## Tuning the lattice parameter c of GaCuO2 (R-3m) through the share of Ga replaced by Al

For GaCuO2 (R-3m), the share of Ga replaced by Al is to be found at which the lattice parameter c comes to 16.828 Å, with a tolerance of 0.010 Å. The runs are done with LDA in CP2K 2026.2. Only the settings 0, 33.3, 66.7 and 100 % can be used for the runs.

At 66.7 %, a value of 16.914 Å is found in the first run. Too high a value is found, but one run does not show the direction. A second run at 33.3 % gives 16.989 Å.

The direction was wrong, so the other side is tried at 100 %. This yields 16.834 Å. This result is accepted, as it falls within the tolerance of the target. The search required three runs.